Task: find, among 14 crystals of space group P-1 that contain oxygen, a crystal whose band gap is 4.401 eV (tolerance 0.200 eV). Method: PBEsol, program: VASP 6.6.1, one candidate per run. The following table lists the mean nearest-neighbour distance of each candidate, known from earlier calculations.

| candidate | mean nearest-neighbour distance (Å) |
|---|---|
| HfTiSn2O8 | 2.0029 |
| K2AgAuO4 | 2.1450 |
| YNbO4 | 1.9812 |
| HfTiGe2O8 | 1.9130 |
| CuWO4 | 1.8543 |
| HfTiTaRuO8 | 1.9757 |
| Ba3Ge2B6O16 | 1.6014 |
| Sr4HfNb3O12 | 2.1285 |
| ZnSn3O4 | 2.0865 |
| ZrHfGe2O8 | 1.9223 |
| NbAlO4 | 1.8003 |
| Li4GeO4 | 1.8487 |
| VCdAsO6 | 1.8069 |
| BaGe2O5 | 1.9030 |

The choice is guided by earlier results for crystals of space group P-1 that contain oxygen: in these, a larger mean nearest-neighbour distance mostly comes with a smaller band gap. The first candidate is ZrHfGe2O8. Its band gap comes out at 2.588 eV. Too low. Next is a crystal with a smaller mean nearest-neighbour distance, namely NbAlO4 (1.8003 Å), which gives 2.709 eV. Since the value is below the target, we move to a smaller mean nearest-neighbour distance and take Ba3Ge2B6O16, whose mean nearest-neighbour distance is 1.6014 Å. The result is 4.271 eV. The result is within the tolerance, so this is the crystal that was looked for.